Which of these 9 crystals of space group I-42d has a Debye temperature of 268.5 K, give or take 10.0 K? We go through them one by one, computing the Debye temperature with PET-OMAD-S in UPET. Each candidate's mean nearest-neighbour distance is already known from earlier calculations, and the table below lists them:

| candidate | mean nearest-neighbour distance (Å) |
|---|---|
| AgInTe2 | 2.77 |
| CdCN2 | 1.47 |
| CdBi2S4 | 2.60 |
| GaAlP2 | 2.36 |
| CdSnSb2 | 2.80 |
| AlAgTe2 | 2.66 |
| ZnBeS2 | 2.16 |
| Ga2SbP | 2.44 |
| SiSe2 | 2.29 |

Earlier results for crystals of space group I-42d show that a larger mean nearest-neighbour distance mostly goes with a lower Debye temperature, and we use that to pick the next candidate.

The first calculation is for CdSnSb2, and the result is 196.4 K. We're below the target, so we pick CdBi2S4, whose mean nearest-neighbour distance of 2.60 Å is smaller. That gives 204.5 K. Since that is too low, GaAlP2, with a smaller mean nearest-neighbour distance of 2.36 Å, is next. Result: 446.0 K. A straight line through the last two results puts the target at a mean nearest-neighbour distance of about 2.54 Å. Among the candidates left, Ga2SbP comes nearest with 2.44 Å, and it gives 310.3 K. Let me sum up where we are. The rule behind the search, together with the results in hand, narrows the mean nearest-neighbour distance of the crystal we need to the range from 2.44 Å to 2.60 Å. None of the remaining untried candidates sits inside it, so the search stops here. The closest value we saw was 310.3 K, and it belongs to Ga2SbP.